The aim was to identify, among 12 crystals of space group P3m1, a crystal whose Debye temperature is 660.4 K to within 20.0 K, with each candidate calculated in turn by PBEsol in Quantum ESPRESSO.

Table entries below give the mean nearest-neighbour distance of each candidate as known from earlier calculations.

\begin{tabular}{lr}
\hline
candidate & mean nearest-neighbour distance (Å) \\
\hline
ZnCdHgS3 & 2.42 \\
Zn2TeSe & 2.49 \\
Zn2CdSe3 & 2.47 \\
AlGeP & 2.38 \\
Zn2CdTe3 & 2.66 \\
SiSnC2 & 1.97 \\
B3BiAs2 & 2.10 \\
Si3Ge & 2.37 \\
AlBN2 & 1.64 \\
Al2InAsP2 & 2.43 \\
Zn2CdS3 & 2.35 \\
TiMoN & 2.06 \\
\hline
\end{tabular}

In earlier results for crystals of space group P3m1, crystals with a larger mean nearest-neighbour distance mostly had a lower Debye temperature, which guides the selection here.

For the first candidate, Zn2CdSe3, the calculation gives 233.7 K. The value lies below the target, and the next candidate, SiSnC2, has a smaller mean nearest-neighbour distance of 1.97 Å. It yields 647.3 K. With this result, the search has found the crystal it was looking for, after two runs.